The task is to find the strain along [11-20] under uniaxial stress at which GaBP2 (R3m) has a density of 3.660 g/cm³. A result within 0.005 g/cm³ counts. We use PET-MAD-S 1.6 in UPET. We can only run the calculation at a fixed set of settings. These are 0, +1.5, +3 and +4.5 %.

Our starting point is 0 %. There the value is 3.764 g/cm³. So far the value is too high. Since stretching a crystal usually lowers its density, the search moves to +3 %. That run gives 3.695 g/cm³. A linear estimate from the last two runs puts the target near +4.5 %. We take the closest setting we have, +4.5 %. The result is 3.662 g/cm³. This is close enough to the target of 3.660 g/cm³. We stop here.